Using PBEsol in Quantum ESPRESSO 7.5, we search for the biaxial strain in its plane at which the electron affinity of CrBrO (single layer) equals 4.61 eV to within 0.02 eV. The calculations, however, can be carried out only at -3, -1.5, 0, +1.5 and +3 %, so any answer has to come from among these settings.

The search opens with a run at -3 %, which gives 4.49 eV. A value that is too low at an end of the range tells us which way to go, since settings exist on one side only. The next step is -1.5 %, and this run gives 4.61 eV. That falls within the tolerance, so no further runs are needed, and the search is complete after two runs.